### Screening of crystals of space group C2/m for a target formation energy

Among 12 crystals of space group C2/m, the aim was to find one with a formation energy of -1.374 eV/atom within 0.100 eV/atom. The formation energy was calculated for one candidate at a time with LAK in VASP. For each candidate, the volume per atom was already available from earlier calculations and is listed here.

```
candidate,volume per atom (Å³)
Mg2P2O7,10.643
Pb2SO5,15.895
Zr2HfTiO8,12.380
TiNbRe2,16.101
Li5TaS5,18.611
WPb2O5,18.055
Mg6Te5Se,26.035
Ti2SiGeO8,9.707
Sc2Si2O7,11.696
Ba2BiSbO6,16.069
Mg2As2O7,11.956
Sr2BiSbO6,15.077
```

Among crystals of space group C2/m, earlier results showed that the formation energy was mostly higher where the volume per atom was larger, and candidates were chosen accordingly. The first candidate was Sr2BiSbO6, for which the formation energy came out as -2.328 eV/atom. Since the value fell short of the target, the next candidate had a larger volume per atom. This was Li5TaS5 (18.611 Å³), which gave -1.370 eV/atom. This matched the target of -1.374 eV/atom within the tolerance, so this crystal was the one being looked for.